Which of the crystals that contain potassium meets a set band gap

Which of 13 crystals that contain potassium has a band gap of 2.53 eV, within 0.10 eV? To answer this, PBEsol calculations in Quantum ESPRESSO 7.5 were run for one candidate at a time.

The table below records the formation energy of each candidate, taken from earlier calculations.

```json
[
  {"candidate": "RbK3H4", "structure": "Pm-3m", "formation energy (eV/atom)": -0.215},
  {"candidate": "K2TiAg2Te4", "structure": "P4_2/mcm", "formation energy (eV/atom)": -0.656},
  {"candidate": "CsK3Pb2O6", "structure": "Pm", "formation energy (eV/atom)": -1.281},
  {"candidate": "KSnP", "structure": "P6_3/mmc", "formation energy (eV/atom)": -0.094},
  {"candidate": "KHf2BiO6", "structure": "Fm-3m", "formation energy (eV/atom)": -2.596},
  {"candidate": "KBiS2", "structure": "R-3m", "formation energy (eV/atom)": -0.838},
  {"candidate": "K3SbBr6", "structure": "Fm-3m", "formation energy (eV/atom)": -1.356},
  {"candidate": "KZn2BO3F2", "structure": "R32", "formation energy (eV/atom)": -2.166},
  {"candidate": "KBeSb", "structure": "P6_3mc", "formation energy (eV/atom)": -0.120},
  {"candidate": "KHf2BiO6", "structure": "Amm2", "formation energy (eV/atom)": -2.742},
  {"candidate": "K2PtF6", "structure": "P-3m1", "formation energy (eV/atom)": -2.161},
  {"candidate": "KCrS2", "structure": "R-3m", "formation energy (eV/atom)": -0.968},
  {"candidate": "KTa2AgO6", "structure": "R32", "formation energy (eV/atom)": -2.381}
]
```

Earlier results for crystals that contain potassium showed that those with a higher formation energy mostly had a smaller band gap. This trend guided the choice of candidates.

The first candidate was K2TiAg2Te4, with a calculated band gap of 0.78 eV. Below target, so the search moved to a lower formation energy: K2PtF6 (−2.161 eV/atom) gave 2.53 eV. With this result inside the tolerance, the crystal was identified and no further candidates were examined. The search used two runs.